Using PW91 in SIESTA, we search 16 crystals that contain iridium for one with a volume per atom of 11.35 Å³, allowing a deviation of 0.40 Å³. Candidates are calculated one at a time. Before the search begins, the mean atomic mass is known for every candidate. The table lists these values.

| candidate | structure | mean atomic mass (u) |
|---|---|---|
| IrRu | R-3m | 147 |
| TiIrO4 | Cmmm | 51 |
| PtIr3Si2Ge2 | Pm | 122 |
| NiIrGe2 | P2_1/m | 99 |
| AgIrRu2 | C2/m | 126 |
| CuIr3 | Cu3Au type | 160 |
| TiIr | CsCl type | 120 |
| Cu6RhIr | P-6m2 | 85 |
| Ni2Ir2Si3Ge | Pm | 82 |
| MgAlIr2 | Heusler | 109 |
| Ir3Sn2S2 | R-3m | 125 |
| IrSn | NiAs type | 155 |
| AgPt2Ir | C2/m | 173 |
| IrSn2 | fluorite | 143 |
| GaIr | CsCl type | 131 |
| IrRuW2O8 | Cmm2 | 66 |

In earlier results for crystals that contain iridium, the mean atomic mass and the volume per atom mostly rise together, so a higher mean atomic mass points to a larger volume per atom. This guides the choice.

For PtIr3Si2Ge2, the first candidate, the calculated volume per atom is 15.64 Å³. Too high. The next choice is IrRuW2O8, with a lower mean atomic mass of 66 u, and it yields 11.22 Å³. This crystal is the one we were looking for, so the search ends after two runs.